## Search among films with (100) faces for a prescribed ionisation energy

The ionisation energy of 15 films with (100) faces is computed candidate by candidate at the WC level in GPAW until a value of 7.782 eV within 0.100 eV is obtained. The crystal structures were not relaxed in these calculations but taken from a prior relaxation with r2SCAN.

Below, the candidates are given with the band gap known from earlier calculations.

| candidate | crystal structure | film | band gap (eV) |
|---|---|---|---|
| Al4InSb4P(100) | I-4 | 9.6 Å | 0.52 |
| RbO(100) | Immm | 6.2 Å | 0.83 |
| MgHg2Te3(100) | I-4m2 | 9.2 Å | 1.02 |
| TiWO5(100) | Pmn2_1 | 7.6 Å | 2.08 |
| Ga5Sb3As2(100) | Imm2 | 4.2 Å | 1.22 |
| Al2InSb3(100) | I-4m2 | 11.1 Å | 0.53 |
| Ga3In2Sb5(100) | Imm2 | 6.7 Å | 0.24 |
| SiGeO4(100) | Cmmm | 9.2 Å | 2.52 |
| SiGe(100) | Ama2 | 9.8 Å, H-capped | 0.99 |
| GaTlSe2(100) | I4/mcm | 15.9 Å | 0.61 |
| AlInAsP(100) | Pmn2_1 | 8.2 Å | 1.37 |
| Pb4Te3S(100) | C2/m | 21.8 Å | 0.71 |
| TiO2(100) | rutile | 6.9 Å | 2.14 |
| Ga5As2P3(100) | C2 | 17.5 Å | 1.05 |
| MgZn2Te3(100) | Imm2 | 8.7 Å | 2.05 |

Candidates are selected on the basis that, for films with (100) faces, earlier results mostly link a larger band gap with a higher ionisation energy. For Al4InSb4P(100), chosen as the starting candidate, the ionisation energy is found to be 4.777 eV. As the result is too low, TiWO5(100) is calculated next, its band gap of 2.08 eV being larger. It yields 7.054 eV. The value falls short of the target, so a candidate with a larger band gap is chosen. For SiGeO4(100) (2.52 eV), 7.758 eV is obtained. With this value, the target of 7.782 eV is reached, and this crystal was taken as the answer after three runs.